Which of 12 crystals of space group I-4m2 has a formation energy of 0.316 eV/atom, within 0.060 eV/atom? The formation energy is calculated for one candidate at a time with AM05 in SIESTA 5.4.2.

Earlier calculations provide the volume per atom for every candidate, as shown below.

```
candidate   volume per atom (Å³)
W4CS                       13.74
SnBi2Te2S2                 29.30
Ga5Sb4As                   28.03
AlCuAg2                    14.75
Ag2PdGeO4                  12.09
TiSnO4                     13.00
Ag2PdSnO4                  12.77
Si2Ge3Pb                   24.76
Ti4CN                      12.70
Ga3Sb2As                   27.17
B3Sb2As                    16.66
Ag2PdSiO4                  11.72
```

Earlier results for crystals of space group I-4m2 show that those with a larger volume per atom mostly have a higher formation energy, which guides the choice of candidates.

Ag2PdGeO4 is taken first and gives -0.482 eV/atom.

Since the value is too low, B3Sb2As follows, with its larger volume per atom of 16.66 Å³. The result is 0.290 eV/atom.

This meets the target of 0.316 eV/atom within the tolerance, so the crystal is the one looked for.